Tuning the mean nearest-neighbour distance of Cs4SnPbSe6 (Cm) by biaxial strain in the (001) plane

I want the biaxial strain in the (001) plane at which the mean nearest-neighbour distance of Cs4SnPbSe6 (Cm) reaches 2.9467 Å, within 0.0007 Å. I calculate it with PBE in GPAW 26.7.0. I have no settings other than 0, +1, +2 and +3 % to work with.

At 0 % the result is 2.9400 Å. Current result: too low. Because stretching a crystal usually moves its atoms apart, the next setting is +1 %. It gives 2.9455 Å. Right direction, but not far enough. I go on to +2 %. It gives 2.9488 Å. No setting meets the tolerance. The target lies between the results of +1 % and +2 %, but neither is close enough. The closer one is +1 %, with 2.9455 Å. A straight line between the two results reaches 2.9467 Å at about +1.4 %.